# Screening crystals of two elements by mean nearest-neighbour distance

Target: a mean nearest-neighbour distance of 2.4166 Å, within 0.0100 Å. The candidates are 10 crystals of two elements. Their mean nearest-neighbour distance is calculated one by one with MACE-MPA-0 in MACE.

The mean atomic mass of every candidate is already known. It is listed below.

| candidate | structure | mean atomic mass (u) |
|---|---|---|
| Co3Cu2 | P-3m1 | 61 |
| Si5Sn | P-6m2 | 43 |
| Si5Sn | P2/m | 43 |
| HfSn | CsCl type | 149 |
| ScN | NiAs type | 29 |
| ZnSe | P6_3mc | 72 |
| Ti5Ru3 | P4/mmm | 68 |
| Co4Pd | C2/m | 68 |
| MoAs2 | I4/mmm | 82 |
| Ni3Ag2 | R-3m | 78 |

Among crystals of two elements, a higher mean atomic mass mostly goes with a larger mean nearest-neighbour distance. Earlier results show this. The choice of candidate follows from it.

The opening candidate is HfSn, with a result of 3.0805 Å. Too high. The next pick is Co3Cu2, whose mean atomic mass is lower, at 61 u. The result is 2.4833 Å. This lies above the target. The search moves to a lower mean atomic mass. The candidate is Si5Sn (P2/m) (43 u), and it gives 2.4108 Å. This crystal is the one sought. The search ends.